The aim is to find the biaxial strain in the (110) plane at which CsRb2ScF6 (I4/m) reaches a band gap of 6.096 eV, to within 0.010 eV. We use PBEsol calculations, run in VASP 6.6.1. We can only run the calculation at -2.4, -1.2, 0, +1.2 and +2.4 %.

To begin with, we calculate at 0 % and get 6.045 eV. That is too low, and one run does not tell us which way to go, so we try a second run at +1.2 %. It gives 5.969 eV. A linear estimate based on the last two runs gives about −0.8 %. The closest available choice is −1.2 %, which yields 6.102 eV. With that, the result is within the tolerance and the search is done.